One candidate at a time, rev-vdW-DF2 calculations in CP2K are used to find which of 14 crystals that contain tungsten reaches a mean nearest-neighbour distance of 2.21 Å, to within 0.03 Å.

The candidates are listed with their known mean atomic masses:

| candidate | structure | mean atomic mass (u) |
|---|---|---|
| WS3 | ReO3 type | 70 |
| W4TeSe4S3 | P3m1 | 106 |
| WTe2 | P6_3/mmc | 146 |
| Ti3Al2W3C4 | P-3m1 | 66 |
| WMoO5 | I4mm | 51 |
| WTeSe | P-6m2 | 130 |
| NbW2 | CdI2 type | 154 |
| WMoO4 | Cm | 57 |
| WMo3TeSe3S4 | Pm | 80 |
| W3MoTe3SeS4 | Pm | 103 |
| Nb2WMoSe8 | Imm2 | 91 |
| SrWO4 | I4_1/a | 56 |
| WGe2 | I4/mmm | 110 |
| WS3 | P-42_1m | 70 |

In earlier results for crystals that contain tungsten, the mean nearest-neighbour distance is mostly larger where the mean atomic mass is higher. This was taken as a guide for the search among crystals that contain tungsten.

The search begins with WTeSe, which gives 2.64 Å.

Too high. Next is WMo3TeSe3S4, whose mean atomic mass is lower (80 u). Result: 2.47 Å.

Above target, hence a candidate with a lower mean atomic mass: SrWO4 (mean atomic mass 56 u) gives 1.93 Å.

This is too low, so a crystal with a higher mean atomic mass is taken next: WS3 (ReO3 type), with 70 u. It gives 2.33 Å.

The target corresponds, by a straight line through the two latest results, to a mean atomic mass of about 66 u. Ti3Al2W3C4 is closest at 66 u. It gives 2.23 Å.

With this result the search ends, since this crystal is the one being looked for.